There are 12 crystals that contain aluminium to choose from. The target is a Young's modulus of 166.32 GPa, with a tolerance of 4.00 GPa. The candidates are calculated one after another with EAM in LAMMPS. The table below lists the volume per atom of each candidate. These values come from earlier calculations.

| candidate | structure | volume per atom (Å³) |
|---|---|---|
| AlCo2Cu | P3m1 | 12.35 |
| AlCu2Ag2 | Immm | 15.21 |
| AlCu5 | C2/m | 12.11 |
| AlCu3Ag | R3m | 14.20 |
| Al4Pt | I4/m | 15.48 |
| AlFe2Co3 | P4/mmm | 11.91 |
| AlFeCo2 | Heusler | 12.15 |
| Al2Ni3Pt3 | Pmmm | 13.42 |
| AlCu2Pt | I-4m2 | 13.15 |
| AlCu8 | I4/mmm | 11.97 |
| Al3Ag | I4/mmm | 16.72 |
| AlNi3 | Cu3Au type | 11.03 |

Earlier results for crystals that contain aluminium show a trend. Those with a larger volume per atom mostly have a lower Young's modulus. We use this to guide the choice. The first crystal to be calculated is AlCu3Ag. It gives 75.27 GPa. The value lies below the target. A crystal with a smaller volume per atom is therefore next. This is AlFe2Co3, at 11.91 Å³. The result is 165.38 GPa. This crystal meets the target. No further candidates need to be checked.